# Which isotropic strain brings the pressure of ZnSiP2 (chalcopyrite) to a set value?

Which isotropic strain gives ZnSiP2 (chalcopyrite) a pressure of 10.4 GPa, to within 0.4 GPa? Runs with PBEsol in the unnamed plane-wave code settle the question. You can run the calculation only at -3, -2.25, -1.5 and −0.75 %.

At −2.25 %, the first calculation yields 7.4 GPa.

The current value is too low. From physics we know that compressing the lattice raises the pressure, so −3 % is the sensible next choice. It yields 10.4 GPa. The value is within the tolerance, and the search ends after two runs.